This part looks for the strain along [100] under uniaxial stress that gives TiO2 (I4_1/amd) a band gap of 3.673 eV, within 0.005 eV. All runs use HSE06 in VASP. We took structures that had already been relaxed with r2SCAN. Calculations are only available at the following settings: -0.75, 0, +0.75 and +1.5 %.

We start at +0.75 %, which gives 3.607 eV. The result is too low, and with just one run the direction is unclear. We therefore try +1.5 %, which gives 3.582 eV. Following a straight line through the last two runs, the target falls at about −1.23 %. So the next run is at −0.75 %, the nearest available setting, giving 3.672 eV. This meets the target of 3.673 eV within the tolerance, so no further runs are needed.